To find a crystal with a maximum zone-centre phonon frequency without LO shift of 736.6 cm⁻¹, within 30.0 cm⁻¹, candidates from a set of 17 crystals of three elements are calculated one by one. The calculations use WC in SIESTA. The table below lists the mean nearest-neighbour distance of each candidate, taken from earlier calculations.

| candidate | mean nearest-neighbour distance (Å) |
|---|---|
| LiPSe2 (P4/mmm) | 2.59 |
| MgGeH6 (R-3) | 1.73 |
| Ca2SO (Pmma) | 2.54 |
| ZrGeO4 (P-4m2) | 1.97 |
| RbTlTe2 (P6_3/mmc) | 3.22 |
| BaAu2O2 (I4_1/amd) | 2.15 |
| Al2NiAg (R-3m) | 2.56 |
| AgBiS2 (R-3m) | 2.75 |
| GaCuO2 (P6_3/mmc) | 1.89 |
| CsSrF3 (cubic perovskite) | 2.57 |
| ScNbB4 (P6/mmm) | 2.01 |
| Sr2PdO3 (Immm) | 2.16 |
| SrTiO3 (cubic perovskite) | 2.11 |
| LiAg2Br3 (Cmmm) | 2.81 |
| Ti2N2O (I4/mmm) | 1.88 |
| CaSnO3 (cubic perovskite) | 2.19 |
| Ba3SnO (Pm-3m) | 2.93 |

Among crystals of three elements, earlier results suggest that the maximum zone-centre phonon frequency without LO shift mostly falls as the mean nearest-neighbour distance rises. The search uses this to choose the next candidate.

1. For the first candidate, MgGeH6, the calculation gives 1774.2 cm⁻¹.
2. To bring the result down, the search picks a crystal with a larger mean nearest-neighbour distance: Ba3SnO (2.93 Å). It gives 184.9 cm⁻¹.
3. A linear estimate from the last two results places the target near a mean nearest-neighbour distance of 2.51 Å. The closest remaining candidate is Ca2SO, at 2.54 Å. It gives 400.8 cm⁻¹.
4. That is below the target. The next candidate therefore has a smaller mean nearest-neighbour distance: CaSnO3, at 2.19 Å, which gives 753.8 cm⁻¹.

With this result the search is complete. It took four runs in total.